Of 9 crystals of space group P-3m1, one is sought whose density comes to 11.388 g/cm³, within 0.300 g/cm³. Each candidate is calculated in turn with PBEsol in GPAW 26.7.0. The mean atomic mass of the candidates, known in advance, is listed below.

```
candidate,mean atomic mass (u)
ZrTiMo4N6,51
Cu3Pt2,116
NbMo2,95
Sc3Ge2Cl,53
TaMo3N4,66
Rb4VGaF12,38
Al3CoIr2,87
Na2CuBr3,58
Ba2MnSiS6,55
```

The search is guided by a trend seen in earlier results for crystals of space group P-3m1: where the mean atomic mass is higher, the density is mostly higher as well.

For the first candidate, Na2CuBr3, the density comes out as 4.197 g/cm³. Since the value lies below the target, Cu3Pt2 is chosen next for its higher mean atomic mass of 116 u. It yields 12.962 g/cm³. Since the value lies above the target, Al3CoIr2 is chosen next for its lower mean atomic mass of 87 u. It yields 11.310 g/cm³. This crystal meets the target of 11.388 g/cm³ within the tolerance and is the one that was looked for.